### Selection of crystals of three elements by mean nearest-neighbour distance

This entry searches 11 crystals of three elements for a mean nearest-neighbour distance of 1.8541 Å, allowing a deviation of 0.0300 Å. Each candidate is calculated separately with SevenNet-0 in SevenNet 0.13.0. The candidates, together with their known mean atomic mass, are as follows:

| candidate | mean atomic mass (u) |
|---|---|
| YGaN2 (P-4m2) | 46.66 |
| AuBS2 (P3m1) | 67.97 |
| Ti3SiO8 (Immm) | 24.97 |
| AlGa5N6 (P3m1) | 38.30 |
| VMnNi6 (Pmm2) | 57.25 |
| ZnCuO2 (F-43m) | 40.23 |
| InAuSn (P4/nmm) | 143.50 |
| InBN2 (P-4m2) | 38.41 |
| NaLuO2 (I4_1/amd) | 57.49 |
| Ni2AgAu (Pmm2) | 105.56 |
| MnCoB2 (Pmn2_1) | 33.87 |

The choice follows a trend seen in earlier results for crystals of three elements, in which a higher mean atomic mass mostly goes with a larger mean nearest-neighbour distance.

The first calculation concerns YGaN2, and the result is 2.1010 Å. Since the value is too high, Ti3SiO8 is calculated next, its mean atomic mass (24.97 u) being lower. The result is 1.8645 Å. This crystal therefore meets the requirement, and the search ends.